The aim is the strain along [0001] under uniaxial stress at which the volume per atom of ZrSi3GeSnN8 (R3m) comes to 10.23 Å³, within 0.01 Å³. The runs use PBEsol in VASP. The accessible settings are limited to -1.2, 0, +1.2 and +2.4 %.

A first calculation at 0 % returns 10.27 Å³. It is known that stretching a crystal usually gives it more volume. The value so far is too high, so the search continues with −1.2 %, which yields 10.21 Å³. No setting meets the tolerance. The results for −1.2 % and 0 % bracket the target of 10.23 Å³, but neither lies within tolerance. The closest is −1.2 %, at 10.21 Å³. A straight line between the two results reaches 10.23 Å³ at about −0.8 %.